At which pressure does Nb (bcc) reach a mean nearest-neighbour distance of 2.807 Å, to within 0.003 Å? This is settled by SevenNet-0 calculations run in SevenNet 0.13.0. Runs can be done at 0, 5, 10 and 15 GPa only.

Run 1, at 10 GPa, comes out at 2.826 Å.

Because pressure usually brings the atoms closer together, a value that is too high means stepping toward 15 GPa. Result: 2.805 Å. That meets the target: 15 GPa gives 2.805 Å, after two runs in total.